### Finding the strain along [100] under uniaxial stress that gives Sn (I4_1/amd) the wanted electron–phonon coupling constant

To find the strain along [100] under uniaxial stress that brings the electron–phonon coupling constant of Sn (I4_1/amd) to 0.824, within a tolerance of 0.004, a sequence of r2SCAN calculations was run with the unnamed plane-wave code. It should be kept in mind that the available settings are limited to -3.6, -2.4, -1.2 and 0 %.

The search begins at -3.6 %, where the result is 0.868. A value that is too high at the very end of the range leaves only the settings on one side to be tried, and the search accordingly moved to -1.2 %, where the result was 0.793. The last two results, joined by a straight line, point to a setting of about -2.2 %. The nearest one, -2.4 %, gives 0.826. The result is therefore close enough to the target, and the search concluded after three runs.